This section describes a search for the biaxial strain in the (001) plane that brings the mean nearest-neighbour distance of NaH (rock salt) to 2.338 Å, with a tolerance of 0.003 Å. All runs use PBE in CP2K. No setting other than -2.25, -1.5, -0.75 and 0 % can be used in a run.

A first calculation at 0 % yields 2.394 Å. Because stretching a crystal usually moves its atoms apart and the current value is too high, -0.75 % is chosen for the next run. It yields 2.376 Å. From a linear estimate based on the last two results, the target is expected near -2.33 %. The closest setting that can be used is -2.25 %, where 2.340 Å is obtained. The target is thereby met within the tolerance, so no further runs are made.